Which biaxial strain in the (001) plane gives MgS (rock salt) a density of 2.774 g/cm³, to within 0.008 g/cm³? Runs with PBEsol in VASP settle the question. You can run the calculation only at -2, -1, 0, +1 and +2 %.

You start at 0 % and obtain 2.696 g/cm³. So far the result is too low. We know that stretching a crystal usually lowers its density. This tells us which side to search, and the next run uses -2 %, which gives 2.776 g/cm³. The value is within the tolerance, and the search ends after two runs.